The elastic constant C11 is calculated with SevenNet-l3i5 in SevenNet for one candidate at a time, until one of 10 crystals of space group P-6m2 gives 248.45 GPa within 6.00 GPa.

From previous calculations, the volume per atom is available for each candidate. These values are given below.

```
candidate  volume per atom (Å³)
Na2NbZnO4                 14.37
Mo2GeC                    13.29
TaMnFe4                   12.45
Na2VZnO4                  13.39
Ta2AsP                    16.93
WMo2C3                    10.53
Al2CuAgO4                 10.84
Sc2CdSnO6                 13.61
Al5CuRu                   14.97
Na2TaZnO4                 14.44
```

For crystals of space group P-6m2, earlier calculations indicate that the elastic constant C11 is mostly lower where the volume per atom is larger. Candidates are selected with this in mind.

For Al5CuRu, the first candidate, the elastic constant C11 comes out as 160.97 GPa.

The result is too low. Sc2CdSnO6, whose volume per atom is smaller at 13.61 Å³, follows and gives 209.53 GPa.

A straight line through the last two results puts the target at a volume per atom of about 12.52 Å³. TaMnFe4 comes nearest among those left (12.45 Å³) and gives 249.44 GPa.

This matches 248.45 GPa within the tolerance, so the search is concluded with this crystal.